This search determines the biaxial strain in the (0001) plane that brings the density of W4Se5S3 (P3m1) to 8.602 g/cm³, within 0.030 g/cm³. Calculations use r2SCAN+D3(BJ) and are performed in VASP 6.6.1. Runs are available only at the following settings: -2, -1, 0, +1 and +2 %.

The initial calculation at 0 % yields 8.687 g/cm³. As stretching a crystal usually lowers its density, a value that is too high indicates on which side to continue. The next run uses +2 % and yields 8.418 g/cm³. The last two results, joined by a straight line, put the target near +0.6 %. The run is made at +1 %, the closest available setting, and gives 8.552 g/cm³. Between 0 % and +1 %, two neighbouring settings, the computed value passes through the target of 8.602 g/cm³. Neither run lies within the tolerance, however. The nearest value, 8.552 g/cm³, belongs to +1 %. A linear fit through both results reaches the target at about +0.6 %.